We now ask which of 10 cadmium-doped crystals has a change in volume per atom of 2.75 %, within 0.10 %, calculating the change in volume per atom for one candidate at a time with PBEsol in the unnamed plane-wave code.

The following table summarises the distance to the site's neighbours for all candidates, as obtained in earlier calculations.

| candidate | crystal structure | defect | mean distance to neighbours (Å) |
|---|---|---|---|
| GaIn4Sb5 | R3m | Cd-doped, cell of 30 atoms | 2.7708 |
| Sc2GaInN4 | R-3m | Cd-doped, cell of 32 atoms | 2.3085 |
| CaYMg4 | F-43m | Cd-doped, cell of 24 atoms | 2.9848 |
| Al3Ni | Cmmm | Cd-doped, cell of 32 atoms | 2.7678 |
| Zn3Al2Se6 | R3 | Cd-doped, cell of 44 atoms | 2.6124 |
| ScMnAsO | P4/nmm | Cd-doped, cell of 32 atoms | 2.4186 |
| Al8NiCuMo2 | P4/mmm | Cd-doped, cell of 24 atoms | 2.8561 |
| GaAl3N4 | Pm | Cd-doped, cell of 32 atoms | 2.1700 |
| Li7Sn2 | Cmmm | Cd-doped, cell of 36 atoms | 3.0541 |
| Ni | fcc | Cd-doped, cell of 27 atoms | 2.5282 |

Our choice is guided by earlier results for cadmium-doped crystals, in which a larger distance to the site's neighbours mostly went along with a smaller change in volume per atom.

Beginning with Cd-doped Al3Ni, we find a change in volume per atom of 1.32 %.

As the last result is too low, we pick Cd-doped Ni, whose distance to the site's neighbours of 2.5282 Å is smaller, and find 2.80 %.

Since this is within the tolerance of the target, this crystal is the one we were looking for.